For SnO2 (rutile) I look for the strain along [110] under uniaxial stress that brings the band gap to 2.97 eV within 0.01 eV. The runs are HSE06 calculations done in the unnamed code. Only the settings -0.8, 0, +0.8 and +1.6 % are open to calculation.

At 0 % the result is 2.93 eV. This lies too low, but from one point I cannot tell which way the setting should move. A second run at +1.6 % gives 2.83 eV. Drawing a straight line through the two latest results, I expect the target at roughly -0.64 %. The nearest setting I can use is -0.8 %. It gives 2.97 eV. With this value inside the tolerance, the search is complete after three runs.